This search looks among 11 crystals of space group Cmmm that contain silver for one with a density of states near the Fermi level of 0.348 states/eV per atom, within 0.020 states/eV per atom. Candidates are calculated one by one with r2SCAN in VASP. The mean nearest-neighbour distance of every candidate is known from earlier calculations. We list them below.

<table>
<tr><th>candidate</th><th>mean nearest-neighbour distance (Å)</th></tr>
<tr><td>AgSn3</td><td>3.23</td></tr>
<tr><td>KTa2AgS6</td><td>2.52</td></tr>
<tr><td>AgW</td><td>2.69</td></tr>
<tr><td>Ag2PbPBr</td><td>2.59</td></tr>
<tr><td>AlAg</td><td>2.72</td></tr>
<tr><td>Al4CuAgPt2</td><td>2.62</td></tr>
<tr><td>TaAg</td><td>2.74</td></tr>
<tr><td>AgBi3</td><td>3.31</td></tr>
<tr><td>In3Ag</td><td>3.11</td></tr>
<tr><td>Ga3Ag</td><td>2.83</td></tr>
<tr><td>Al3Ag</td><td>2.83</td></tr>
</table>

Among crystals of space group Cmmm that contain silver, a larger mean nearest-neighbour distance mostly goes with a higher density of states near the Fermi level. This follows from earlier results and guides the search.

1. We start with AgBi3, which gives 0.523 states/eV per atom.
2. Since the value is too high, we move to a smaller mean nearest-neighbour distance. The candidate is In3Ag (3.11 Å), which gives 0.378 states/eV per atom.
3. Too high. A crystal with a smaller mean nearest-neighbour distance is next. Ga3Ag has 2.83 Å and gives 0.338 states/eV per atom.

The result is close enough to the target of 0.348 states/eV per atom. This crystal is the answer, found after three runs.